Which share of Tl replaced by Cs brings Tl2SnCl6 (Fm-3m) to the target lattice parameter a?

We want the share of Tl replaced by Cs that brings the lattice parameter a of Tl2SnCl6 (Fm-3m) to 6.98 Å, allowing 0.01 Å either way. Calculations with r2SCAN+rVV10 in the unnamed plane-wave code settle this. Calculations are only available at the following settings: 0, 25, 50, 75 and 100 %.

The starting point is 75 %, with a result of 7.20 Å. This is above the target, and one point is not enough to show which way to move. A second run at 50 % gives 7.12 Å. From a straight line through the two latest points, the target should lie near 6 %. At 0 %, the nearest available setting, we get 6.98 Å. This meets the target of 6.98 Å within the tolerance, so no further runs are needed.